Calculations with r2SCAN in VASP 6.6.1 are used to find the volume per atom that gives Hg (Pm-3m) a pressure of -0.6 GPa, with a tolerance of 0.2 GPa. Runs are available at 23.971, 26.15, 27.24, 28.33, 29.419, 29.664 and 30.377 Å³ and at no intermediate or further settings.

A first run at 27.24 Å³ results in 0.5 GPa. The result so far is too high. Since a smaller volume means a higher pressure, the next run used 29.664 Å³, which gave -1.4 GPa.

The straight line through the two most recent results crosses the target at about 28.64 Å³. At 28.33 Å³, the nearest setting available, the result is -0.6 GPa. This is sufficiently close to the target of -0.6 GPa, so the search ends after three runs.